At which biaxial strain in the (11-20) plane does the volume per atom of InAs (wurtzite) reach 27.32 Å³, within 0.03 Å³? Calculations with LDA in CP2K answer this. Values are available at -1, -0.5, 0, +0.5 and +1 %. Other settings have no entries.

We start at 0 %. This gives 27.63 Å³. The last value was too high. It is known that stretching a crystal usually gives it more volume. The next run therefore uses -1 %, and the result is 27.31 Å³. The result is within the tolerance, so no further run is needed. For exactly 27.32 Å³, interpolation between the runs gives about -0.969 %.